Finding the share of Pd replaced by Co that gives Pd (fcc) a chosen density

At which share of Pd replaced by Co does the density of Pd (fcc) reach 10.90 g/cm³ within 0.10 g/cm³? Determined by calculations with PBEsol in VASP. Of all settings, only 0, 25, 50, 75 and 100 % can be used for runs.

Starting at 100 %, the result is 9.44 g/cm³. The first run used the extreme setting, and its value was too low, so only settings on one side remain. Next is 50 %, giving 10.84 g/cm³. This meets the target: 10.84 g/cm³ at 50 %, reached in two runs.